This section seeks the pressure that brings the volume per atom of VSi2B (R3m) to 11.778 Å³, within 0.030 Å³. The calculations are done with PET-OMat-S in UPET 0.3.1. Within this work, runs are possible at 0, 2, 4 and 8 GPa and at no other settings.

The first run, at 4 GPa, gives 12.104 Å³.

It is known that pressure lowers the volume per atom. With the present value too high, the next run therefore uses 8 GPa, which yields 11.791 Å³. This is within the tolerance, so the search ends here.